Target: a minimum direct gap of 1.172 eV, within 0.080 eV. Candidates: 14 crystals that contain tellurium. Method: PBE+D3 in GPAW 26.7.0, one candidate per run. The mean atomic mass is known for every candidate. It is listed below.

```
candidate     structure  mean atomic mass (u)
Bi2Te3             R-3m                 160.2
Mg2TeS              R3m                  52.1
CdTe             P6_422                 120.0
Cd2TeSe           P-4m2                 107.8
Ga3InTe4           P3m1                 104.3
Zn2TeS              R3m                  72.6
ZnTe           wurtzite                  96.5
Cd2PbTe3           P3m1                 135.8
Zn2TeSe           P-4m2                  84.3
HgTe             P3_121                 164.1
K2Te       antifluorite                  68.6
ZnTe             P6_422                  96.5
AlCuTe2           I-42d                  86.4
Li2Te      antifluorite                  47.2
```

In earlier results for crystals that contain tellurium, a smaller minimum direct gap mostly comes with a higher mean atomic mass. Candidates are chosen with this in mind.

We start with Li2Te. It gives 3.346 eV. Since the value is too high, we try Cd2PbTe3. Its mean atomic mass of 135.8 u is higher. The result is 1.183 eV. The tolerance is met. The search is complete after two runs.